For La2PN (R-3m), the biaxial strain in the (0001) plane is varied until the mean nearest-neighbour distance comes within 0.0008 Å of 2.7612 Å, with each setting calculated in UPET at the PET-OMAD-S level. Runs are restricted to the settings -1, -0.5, 0, +0.5 and +1 %.

Starting at 0 %, the first result is 2.7524 Å. The value obtained so far is too low. Since stretching a crystal usually moves its atoms apart, the next run is made with +0.5 %, which gives 2.7567 Å. A linear estimate places the target at about +1.02 %. Since +1 % is the nearest setting available, the next run is made there, with a result of 2.7608 Å. The target is thereby met within the tolerance, so no further runs are made.

The table below lists each run described above, in the order of execution.

```
strain (%),mean nearest-neighbour distance (Å)
0,2.7524
0.5,2.7567
1,2.7608
```